## Finding the thickness of a film with (110) faces that gives GaSb (zinc blende) the right minimum direct gap

The question is which thickness of a film with (110) faces gives GaSb (zinc blende) a minimum direct gap of 0.707 eV, within a tolerance of 0.040 eV. Each step is a calculation with LDA, carried out in SIESTA 5.4.2. Runs are available at 4.3, 8.6, 12.8 and 17.1 Å and at no other settings.

The search begins at 17.1 Å, where the result is 0.576 eV.

Since the opening run was already at an extreme setting and fell short, the search could only move in one direction from there. It turned next to 12.8 Å, which yields 0.720 eV. This is within the tolerance of the target value, so no further runs are needed.